### Candidates from crystals that contain potassium with a prescribed density

Which of 10 crystals that contain potassium has a density of 2.254 g/cm³ within 0.100 g/cm³? To answer this, candidates were calculated one after another using PBE as implemented in VASP 6.6.1. For all candidates, the mean atomic mass is available beforehand, as listed below.

```json
[
  {"candidate": "K3H", "structure": "P6/mmm", "mean atomic mass (u)": 29.6},
  {"candidate": "K3Pb", "structure": "Fm-3m", "mean atomic mass (u)": 81.1},
  {"candidate": "K3SbI", "structure": "Pm-3m", "mean atomic mass (u)": 73.2},
  {"candidate": "K3RuW", "structure": "P4/mmm", "mean atomic mass (u)": 80.4},
  {"candidate": "KSb3", "structure": "Cu3Au type", "mean atomic mass (u)": 101.1},
  {"candidate": "KSi3I", "structure": "P4mm", "mean atomic mass (u)": 50.1},
  {"candidate": "KNaBr2", "structure": "R-3m", "mean atomic mass (u)": 55.5},
  {"candidate": "KNa", "structure": "rock salt", "mean atomic mass (u)": 31.0},
  {"candidate": "KF", "structure": "P-1", "mean atomic mass (u)": 29.0},
  {"candidate": "KV", "structure": "Fd-3m", "mean atomic mass (u)": 45.0}
]
```

Previous results for crystals that contain potassium show a general tendency for the density to be higher when the mean atomic mass is higher, and candidates were chosen with this in mind. We began with KSi3I, obtaining a density of 3.190 g/cm³. The value lies above the target. The next candidate, KNa, has a lower mean atomic mass of 31.0 u and yields 0.865 g/cm³. From the last two results, a linear estimate gives a mean atomic mass of approximately 42.4 u. Among the candidates not yet calculated, KV (45.0 u) is nearest, and its value is 2.318 g/cm³. The search thus ends with this crystal, whose value agrees with the target of 2.254 g/cm³ within the tolerance.